## Search over strain along [001] under uniaxial stress for a target mean nearest-neighbour distance in HfTa4C5 (Immm)

For HfTa4C5 (Immm) we set out to find the strain along [001] under uniaxial stress at which its mean nearest-neighbour distance reaches 2.2407 Å, within 0.0005 Å, by calculation with PBE in GPAW 26.7.0. The calculations could only be carried out at -1, -0.5, 0, +0.5 and +1 %, so the answer has to be read from these settings.

We began at -0.5 % and obtained 2.2386 Å. The value obtained so far was too low, and since stretching a crystal usually moves its atoms apart, the search moved to 0 %, which gave 2.2410 Å. This lies within the tolerance, so the search ended here after two runs.